The task is to find, among 13 crystals of space group Pm, one whose longitudinal speed of sound is 6.5 km/s, within 0.1 km/s. I calculate candidates one by one with PET-OMAD-S in UPET. We already have the mean nearest-neighbour distance for every candidate from earlier calculations. They are:

```
candidate     mean nearest-neighbour distance (Å)
Al3GaAs2P2                                  2.385
GaAl3N4                                     1.897
Ga2InBAs4                                   2.293
AlGa4In3N8                                  1.966
Ti4Ge3C                                     2.193
Al2GaInSb4                                  2.675
Ta2WCN2                                     2.078
Si6GeSn2PbC6                                2.007
AlSb3As3P                                   2.616
KLaAl2As2                                   2.742
PdPtGe                                      2.503
Zr5Hf3C2N6                                  2.259
Ba4I5Cl3                                    3.229
```

For crystals of space group Pm, earlier results show the longitudinal speed of sound mostly falling as the mean nearest-neighbour distance rises. I use this to pick the next candidate. PdPtGe goes first, at 4.1 km/s. The result falls short, so a crystal with a smaller mean nearest-neighbour distance comes next. For AlGa4In3N8 (1.966 Å) I get 6.5 km/s. This meets the target 6.5 km/s within the tolerance, and the search ends with this crystal.